**Matching a target elastic constant C33 within crystals that contain strontium**

Which of 9 crystals that contain strontium reaches an elastic constant C33 of 40 GPa? A deviation of up to 10 GPa is accepted. The candidates are calculated one after the other, using SevenNet-l3i5 in SevenNet. Known values of the formation energy from earlier calculations are listed for all candidates.

```
candidate           formation energy (eV/atom)
Sr2NbPbO6 (P4/mmm)                      −2.208
SrHfAl2O6 (P4/mmm)                      −2.908
Sr2ZrRuO6 (P4/mmm)                      −2.460
Sr5AlIn4 (P4/mmm)                       −0.354
Sr2NbGaO6 (P4/mmm)                      −2.609
BaSrNb2O6 (P4/mmm)                      −2.764
SrTiAl2O6 (P4/mmm)                      −2.604
SrZrAl2O6 (P4/mmm)                      −2.900
SrPbSb4O12 (P-31m)                      −1.679
```

Guide for the search: earlier results for crystals that contain strontium. In these, the elastic constant C33 is mostly lower where the formation energy is higher. The first candidate is BaSrNb2O6. Its elastic constant C33 comes out as 316 GPa. Too high. The next pick is Sr5AlIn4, whose formation energy is higher, at −0.354 eV/atom. It gives 35 GPa. The condition is fulfilled by this crystal. No further candidates are examined.